SevenNet-l3i5 calculations in SevenNet 0.13.0 locate the biaxial strain in the (100) plane that gives Zr4Nb2CN5 (Pm) a density of 7.36 g/cm³, within 0.01 g/cm³. The available runs cover -2, -1, 0, +1 and +2 % and no settings in between.

Starting at 0 %, the result is 7.31 g/cm³.

The current result is too low, and stretching a crystal usually lowers its density. The search therefore tries −1 % next and obtains 7.38 g/cm³.

The search ends without a match. Settings −1 % and 0 % are neighbours and bracket the target of 7.36 g/cm³, yet both results fall outside the tolerance. Setting −1 % comes closest with 7.38 g/cm³. Linear interpolation between the two places the target at about −0.7 %.